At which biaxial strain in the (0001) plane does LiAlO2 (R-3m) have a strain normal to the plane of 0.31 %? Tolerance 0.06 %. Runs use PBEsol in VASP 6.6.1. We can compute at -2.4, -1.2, +1.2 and +2.4 % and at no other settings.

First run at +1.2 %: -0.30 %. So far the value is too low. We know that a crystal that is stretched in a plane usually gets thinner across it. That points to -2.4 %, which gives 0.59 %. From a straight line through the last two results: about -1.3 %. Nearest setting, -1.2 %, gives 0.29 %. This meets the target of 0.31 %. Done after three runs.